**Search among crystals of space group Pm for a given volume per atom**

Goal: which of 11 crystals of space group Pm has a volume per atom of 33.090 Å³, within 0.800 Å³? Volume per atom calculated one candidate at a time, with LDA in CP2K.

Mean atomic mass is already known for every candidate. Listed below.

\begin{tabular}{lr}
\hline
candidate & mean atomic mass (u) \\
\hline
Al3GaAs2P2 & 45.31 \\
GaInSb2N4 & 60.51 \\
GaAlN2 & 31.18 \\
InCuAgSn & 101.24 \\
GaIn3N4 & 58.78 \\
Al2GaBN4 & 23.82 \\
Mg3Ni4Si3 & 39.19 \\
Bi2Sb2Te5Se & 137.85 \\
GeSnSe2 & 87.32 \\
VSnSe2S2 & 65.29 \\
Bi3SbTe6 & 151.43 \\
\hline
\end{tabular}

For crystals of space group Pm, a higher mean atomic mass mostly goes with a larger volume per atom. That is from earlier results. We use it to pick the next candidate. First calculation, GaInSb2N4: 16.062 Å³. This is below the target, so a crystal with a higher mean atomic mass is next: Bi3SbTe6, with 151.43 u. It gives 33.228 Å³. This is the one. We stop here.